### Lattice parameter c of ScZn2Se3F (P-6m2) as a function of pressure

We determine, with r2SCAN calculations in VASP 6.6.1, the pressure that brings the lattice parameter c of ScZn2Se3F (P-6m2) to 9.75 Å within 0.01 Å. Calculations are available only at 0, 2, 4 and 8 GPa.

At 0 GPa, the first run yields 10.02 Å. So far the value is too high. The next setting, 4 GPa, is chosen on the side indicated by the fact that pressure usually shortens the lattice parameters, and it gives 9.88 Å. The last two runs, joined by a straight line, point to about 7.7 GPa. At 8 GPa, the nearest available setting, the result is 9.75 Å. This meets the target of 9.75 Å within the tolerance, and no further runs are needed.